**Finding the biaxial strain in the (111) plane that gives ScS (rock salt) a chosen Drude plasma energy**

For ScS (rock salt), we want to find the biaxial strain in the (111) plane at which the Drude plasma energy comes to 6.41 eV, within 0.02 eV. We answer this with calculations using r2SCAN in the unnamed code. Only the following settings are open to us for calculations: 0, +1, +2 and +3 %. Any answer must come from one of these.

The search starts at 0 %, where the result is 6.71 eV.

A value that is too high at an extreme setting narrows the search a good deal: only the settings on one side are left. Following this, we move on to +2 %. The calculation gives 6.49 eV.

A straight line through the last two runs reaches the target at about +2.7 %. The nearest setting available is +3 %, and it gives 6.40 eV.

We have reached 6.41 eV within the tolerance, and the search ends here.